## Biaxial strain in the (001) plane and the volume per atom of Sc5AlN6 (C2/m): locating a target value

Exercise: at which biaxial strain in the (001) plane does the volume per atom of Sc5AlN6 (C2/m) reach 10.76 Å³, within 0.03 Å³? We answer this with calculations using SevenNet-l3i5 in SevenNet. Calculations are available only at -2, -1, 0, +1 and +2 %.

The first run is at 0 %. It gives 11.07 Å³.

We have a value that is too high. It is known that stretching a crystal usually gives it more volume. This points to -2 % as the next setting. That run gives 10.75 Å³.

The result lies within the tolerance. We are done after two runs.